At what pressure does the lattice parameter a of ZrHf2N2 (R3m) reach 3.18 Å, within 0.01 Å? We answer this with r2SCAN-L calculations in VASP. The settings open to us are limited to 0, 2.5, 5 and 10 GPa.

Starting at 0 GPa, we obtain 3.22 Å. Pressure usually shortens the lattice parameters, as is well established. With the value too high, the search moves to 2.5 GPa and obtains 3.21 Å. Drawing a straight line through the last two results suggests about 10.0 GPa. The nearest setting we can use is 10 GPa, giving 3.18 Å. That meets the tolerance, and the search finishes after three runs.